**Search over share of Mg replaced by Ti for a set Debye temperature in MgB2 (P6/mmm)**

The aim is to find the share of Mg replaced by Ti at which the Debye temperature of MgB2 (P6/mmm) reaches 1107.53 K, to within 8.00 K. Calculations with PET-OMAD-S in UPET 0.3.1 are used for this. Calculations are restricted to 0, 25, 50, 75 and 100 %, with no values in between.

A first run at 0 % yields 1045.11 K. Because the opening run sat at an extreme of the range and fell short, the search can move in one direction only. 25 % is next and yields 1084.85 K. The straight line through the two most recent runs meets the target at about 39 %. At 50 %, the nearest setting, the result is 1126.05 K. No setting meets the target. 25 % and 50 % are neighbours, and 1107.53 K lies between their results, but neither is within the tolerance. The closest is 50 %, at 1126.05 K. A straight line between the two reaches 1107.53 K at about 39 %.